Which share of Ge replaced by Sn brings Mg2Ge (antifluorite) to the wanted linear thermal expansion coefficient at 300 K?

Our target is a linear thermal expansion coefficient at 300 K of 15.51 ×10⁻⁶/K for Mg2Ge (antifluorite), within 0.06 ×10⁻⁶/K. We vary the share of Ge replaced by Sn and calculate each setting with PBEsol in VASP 6.6.1. We restrict the search to 0, 25, 50, 75 and 100 %, since the setup allows runs at these settings only.

The first run, at 75 %, gives 16.11 ×10⁻⁶/K.

This is too high, and one run does not show which way to go, so we make a second run at 50 %. It gives 15.93 ×10⁻⁶/K.

Still short of the target, we push further to 0 %, which gives 15.38 ×10⁻⁶/K.

With the target bracketed by 0 % and 50 %, we choose 25 % next and obtain 15.53 ×10⁻⁶/K.

The value is close enough to 15.51 ×10⁻⁶/K, so no further runs follow.

We interpolate between the runs and find that 15.51 ×10⁻⁶/K exactly corresponds to about 21.7 %.